There are 11 candidates, all of them crystals that contain barium. We want one with a transverse speed of sound of 3.12 km/s, accurate to 0.06 km/s. The calculations use PET-OMat-S, run in UPET. Each candidate's mean atomic mass is given below. These values are known before the search begins.

```
candidate    structure  mean atomic mass (u)
Ba2Sr2TeSe3     P4/mmm                101.80
Ba2CuWSe6         I4/m                 99.59
BaHfAl4Au4        P4mm                121.16
BaSc2Zr          P-6m2                 79.62
BaAl3Cu           I4mm                 56.36
K3BaSe2Br       P4/mmm                 70.35
BaSrTaAlO6       F-43m                 52.89
BaFe2PbO6       P4/mmm                 55.22
K3BaSe2Cl       P4/mmm                 64.00
K3BaSe2I        P4/mmm                 77.07
BaGa2Te4          Cccm                112.45
```

Earlier results for crystals that contain barium show a trend. Those with a higher mean atomic mass mostly have a lower transverse speed of sound. We use this to guide the choice.

We start with BaGa2Te4. The calculation gives 1.47 km/s.

Too low. Next comes K3BaSe2Cl, with a lower mean atomic mass of 64.00 u. It yields 1.61 km/s.

This is too low. So we choose a crystal with a lower mean atomic mass: BaSrTaAlO6, with 52.89 u. It gives 3.75 km/s.

From the last two points, a straight line predicts a mean atomic mass of roughly 56.16 u. The nearest remaining crystal is BaAl3Cu, with 56.36 u. It yields 2.72 km/s.

The last result lies below the target. We pick BaFe2PbO6, since its mean atomic mass of 55.22 u is lower. Its result is 3.08 km/s.

This is within the tolerance. So this crystal is the one we were looking for.